## Mean nearest-neighbour distance of SiGe (zinc blende) as a function of share of Si replaced by Sn

The target is a mean nearest-neighbour distance of 2.659 Å ± 0.010 Å for SiGe (zinc blende). The required share of Si replaced by Sn is found from r2SCAN runs in VASP. Calculations are available only at 0, 25, 50, 75 and 100 %.

A first calculation at 75 % yields 2.525 Å. Since the result is too low and a single run fixes no direction, 100 % is tried next and gives 2.654 Å. With this result within tolerance, the search for 2.659 Å ends.